Using the unnamed code with PBEsol, a series of runs for VW2Si6 (C2/m) was made to locate the share of Si replaced by Ge that gives a mean nearest-neighbour distance of 2.6120 Å to within 0.0050 Å. Only the settings 0, 33.3, 50, 83.3 and 100 % were accessible in the calculations.

The search begins at 0 %, where the result is 2.5417 Å. The first run was made at one end of the available range, and its result was too low. Only settings on one side of it therefore remain, and the next run uses 33.3 %, which gives 2.5674 Å. A linear estimate from the last two points puts the target near 91 %, so the next run is at 83.3 %, the closest available setting. It yields 2.6151 Å. Since this is within the tolerance, no further runs are needed, and the search is complete after three runs.